Out of 12 crystals of three elements, I want one whose density comes to 4.634 g/cm³ within 0.200 g/cm³. The calculations use r2SCAN in VASP 6.6.1, and I do them for one candidate at a time. I start from the mean atomic mass, which is available for all candidates:

```
candidate	mean atomic mass (u)
Mn2CdO4 (I4_1/a)	41
Cs2MnSe2 (Ibam)	96
CoPdSi (P6_3/mmc)	64
KCrH3 (cubic perovskite)	19
AuSn2Pb2 (Ccc2)	170
AgAuSn8 (C222)	125
ZrSiS4 (I4_1/amd)	41
Ti3TaC4 (Pm-3m)	47
BaMo2O6 (P-31m)	47
KNbO3 (cubic perovskite)	36
SrBi2Se6 (P-31m)	109
TlPbBr3 (R-3c)	130
```

I picked the candidate using earlier results for crystals of three elements, where the density is mostly higher when the mean atomic mass is higher. Starting with AgAuSn8, I obtain a density of 8.127 g/cm³. Since the result is above the target, I picked a crystal with a lower mean atomic mass: Ti3TaC4, at 47 u. It gives 7.411 g/cm³. That is too high, so the next candidate should have a lower mean atomic mass. I chose KCrH3, whose mean atomic mass is 19 u. It gives 2.662 g/cm³. A straight line through the last two points gives a target mean atomic mass of roughly 31 u. Among those left, KNbO3 is closest at 36 u, and its result is 4.684 g/cm³. That is within tolerance of the target, so this is the crystal the search was for.